**The lattice parameter c of LaNi2Sn2 (I4/mmm) as a function of pressure: locating the target**

This part of the work searches over pressure for LaNi2Sn2 (I4/mmm) until its lattice parameter c matches 10.14 Å to within 0.02 Å, using PBEsol calculations in Quantum ESPRESSO. The available settings are 0, 2, 4 and 8 GPa, and nothing in between can be run.

Starting from 0 GPa, we get 10.33 Å. Our current value is too high, and pressure usually shortens the lattice parameters. That tells us which side to search, so the next setting was 4 GPa, giving 10.19 Å. The value moved toward the target but fell short, so the next run is further along, at 8 GPa, giving 10.08 Å. This search finds no suitable setting. The results for 4 GPa and 8 GPa, which are neighbours, enclose 10.14 Å without either falling inside the tolerance. 4 GPa gets closest, with 10.19 Å, and a linear interpolation suggests about 5.8 GPa would be needed.